### A search among crystals that contain indium for a given band gap

Among 10 crystals that contain indium, we look for a band gap of 0.5 eV, within 0.1 eV, and run PBEsol in VASP 6.6.1 on one candidate at a time.

Each candidate already has a calculated mean nearest-neighbour distance, shown in the table.

| candidate | mean nearest-neighbour distance (Å) |
|---|---|
| Sc5InN6 (Cm) | 2.134 |
| InCd2CuS4 (I-42m) | 2.374 |
| AlGaInAs3 (Imm2) | 2.491 |
| LaInAu (P-62m) | 2.983 |
| LiInCo2O4 (C2/m) | 2.065 |
| InNi2AgSb (P3m1) | 2.588 |
| YSc3Ga3In2N9 (P31m) | 2.177 |
| Ba2InSbO6 (Fm-3m) | 2.195 |
| In2CuSn (Pm) | 2.906 |
| GaInAu2S6 (P1) | 2.359 |

Earlier work on crystals that contain indium shows the band gap mostly falling as the mean nearest-neighbour distance rises, so candidates with a larger mean nearest-neighbour distance are expected to have a smaller band gap.

For GaInAu2S6, the first candidate, we obtain a band gap of 1.2 eV. Too high. The next candidate, InNi2AgSb, has a larger mean nearest-neighbour distance (2.588 Å) and yields 0.0 eV. From a linear estimate, the target lies at a mean nearest-neighbour distance of about 2.493 Å. Among the candidates left, AlGaInAs3 is closest with 2.491 Å, giving 0.5 eV. This crystal meets 0.5 eV, and the search concludes.